The task is to find, among 10 crystals of three elements, a crystal whose maximum zone-centre phonon frequency without LO shift is 256.5 cm⁻¹ to within 10.0 cm⁻¹. I run PET-OMat-S calculations in UPET 0.3.1 for one candidate after another.

For each candidate, the mean nearest-neighbour distance is known from earlier calculations and is given here.

\begin{tabular}{lrr}
\hline
candidate & structure & mean nearest-neighbour distance (Å) \\
\hline
Co4NiSi10 & I4/mmm & 2.31 \\
LaHf3Bi5 & P-62m & 2.89 \\
Ba2PbO4 & I4/mmm & 2.30 \\
Al5NiRh2 & Pmm2 & 2.52 \\
CoNiB & Fmmm & 2.12 \\
GaInP2 & R3m & 2.43 \\
Na3AuCl4 & I4/mmm & 2.79 \\
Ru3Te5Se & Cm & 2.60 \\
V2SiN & P4/mmm & 2.27 \\
Hf2CrN3 & P-3m1 & 2.18 \\
\hline
\end{tabular}

Among crystals of three elements, a larger mean nearest-neighbour distance mostly goes with a lower maximum zone-centre phonon frequency without LO shift, as earlier results show. This tells me which candidate to try.

The first candidate is Ba2PbO4. Its maximum zone-centre phonon frequency without LO shift comes out as 519.4 cm⁻¹.

To bring the value down, I go to a crystal with a larger mean nearest-neighbour distance: Na3AuCl4 (2.79 Å). It gives 194.4 cm⁻¹.

If I draw a straight line through the last two results, the target falls at a mean nearest-neighbour distance of about 2.70 Å. The closest remaining candidate is Ru3Te5Se, at 2.60 Å, and it yields 236.0 cm⁻¹.

The linear estimate from the last two results is a mean nearest-neighbour distance of about 2.51 Å. Among the remaining crystals, Al5NiRh2 with 2.52 Å is nearest, and its result is 405.8 cm⁻¹.

My four runs did not turn up the crystal I was after. Judging by the results and by the rule that steered the search, its mean nearest-neighbour distance ought to lie between 2.52 Å and 2.60 Å. I have no untried candidate there, so I stop. The best I found was Ru3Te5Se, at 236.0 cm⁻¹.